The goal is a mean nearest-neighbour distance of 2.6788 Å for TiTaAl6 (C2/m), within 0.0010 Å. We vary the biaxial strain in the (001) plane and calculate with PBEsol in VASP 6.6.1. Calculations are available only at -2, -1, 0, +1 and +2 %.

At 0 %, the result is 2.6945 Å. The value so far is too high. Since stretching a crystal usually moves its atoms apart, the next run uses -1 %. It gives 2.6870 Å. A straight line through the last two points meets the target near -2.1 %. We take -2 %, the nearest setting, which gives 2.6787 Å. With 2.6787 Å at -2 %, the target of 2.6788 Å is met after three runs.